## Which of the crystals with the half-Heusler structure has the wanted minimum direct gap?

Which of 11 crystals with the half-Heusler structure has a minimum direct gap of 1.284 eV, within 0.040 eV? We calculate the minimum direct gap with PBEsol in the unnamed plane-wave code, one candidate at a time.

The table below collects the mean nearest-neighbour distance of the candidates, taken from earlier calculations.

```json
[
  {"candidate": "ZrSeO", "mean nearest-neighbour distance (Å)": 2.565},
  {"candidate": "CeTeO", "mean nearest-neighbour distance (Å)": 2.871},
  {"candidate": "CeSO", "mean nearest-neighbour distance (Å)": 2.606},
  {"candidate": "TiPtGe", "mean nearest-neighbour distance (Å)": 2.563},
  {"candidate": "ThNiSn", "mean nearest-neighbour distance (Å)": 2.814},
  {"candidate": "ThPdSn", "mean nearest-neighbour distance (Å)": 2.906},
  {"candidate": "ScPdSb", "mean nearest-neighbour distance (Å)": 2.724},
  {"candidate": "CeSeO", "mean nearest-neighbour distance (Å)": 2.697},
  {"candidate": "HfNiGe", "mean nearest-neighbour distance (Å)": 2.508},
  {"candidate": "HfSeO", "mean nearest-neighbour distance (Å)": 2.553},
  {"candidate": "YPtSb", "mean nearest-neighbour distance (Å)": 2.828}
]
```

We can narrow the search with a trend seen in earlier results for crystals with the half-Heusler structure: those with a larger mean nearest-neighbour distance mostly have a smaller minimum direct gap. For CeTeO, the first candidate, the calculated minimum direct gap is 0.810 eV. That is too low. Moving to a smaller mean nearest-neighbour distance, we take ScPdSb, whose mean nearest-neighbour distance is 2.724 Å. Its result is 1.197 eV. From a linear estimate, a mean nearest-neighbour distance of about 2.691 Å should hit the target. Of the remaining crystals, CeSeO is closest at 2.697 Å, and its result is 1.074 eV. For CeSeO, the value moved away from the target, contrary to the rule of thumb. This shows that the mean nearest-neighbour distance does not decide everything, and we continue. Since the result is below the target, we look for a smaller mean nearest-neighbour distance. ZrSeO, at 2.565 Å, gives 1.313 eV. That is close enough to 1.284 eV, and the search among the crystals is complete.